# Screening films with (110) faces by electron affinity

Among 8 films with (110) faces, we search for one whose electron affinity is 3.687 eV within 0.040 eV. The candidates are calculated one by one with optB88-vdW, using SIESTA. From earlier calculations, the band gap of each candidate is already known. The values are listed below.

```json
[
  {"candidate": "Si(110)", "crystal structure": "diamond", "film": "7.7 Å, H-capped", "band gap (eV)": 1.4},
  {"candidate": "Cd3Te2Se(110)", "crystal structure": "–", "film": "14 Å, Se at the surface", "band gap (eV)": 1.0},
  {"candidate": "CdTe(110)", "crystal structure": "–", "film": "14 Å, Te at the surface", "band gap (eV)": 1.1},
  {"candidate": "LiCl(110)", "crystal structure": "rock salt", "film": "3.6 Å", "band gap (eV)": 5.4},
  {"candidate": "SiC(110)", "crystal structure": "zinc blende", "film": "15.4 Å, H-capped", "band gap (eV)": 1.9},
  {"candidate": "CdSnP2(110)", "crystal structure": "I-42d", "film": "8.3 Å", "band gap (eV)": 0.9},
  {"candidate": "ZrSnS4(110)", "crystal structure": "Imma", "film": "10.3 Å", "band gap (eV)": 0.9},
  {"candidate": "Cd3Te2S(110)", "crystal structure": "–", "film": "14 Å, S at the surface", "band gap (eV)": 0.8}
]
```

In films with (110) faces, as earlier results show, the electron affinity mostly decreases as the band gap becomes larger. This served as our guide in the search.

The search begins with CdSnP2(110). Its electron affinity is 4.485 eV.

The result is above the target. We therefore pick SiC(110), whose band gap is larger at 1.9 eV, and obtain 3.447 eV.

A linear estimate from the last two results gives a band gap of about 1.7 eV. The closest remaining candidate is Si(110), at 1.4 eV. It gives 3.664 eV.

This crystal is the one the search was after. Finding it took three runs in total.